At what biaxial strain in the (0001) plane does the volume per atom of Al2SbP (P3m1) come to 22.9 Å³, within 0.1 Å³? Calculations with PBEsol in GPAW 26.7.0 answer this. The available settings are limited to -4.5, -3, -1.5 and 0 %.

We start at −3 % and get 23.4 Å³.

Our current value is too high, and stretching a crystal usually gives it more volume. The search therefore moves to −4.5 %, which gives 22.9 Å³.

This lies within the tolerance around the target of 22.9 Å³, and the search stops after two runs.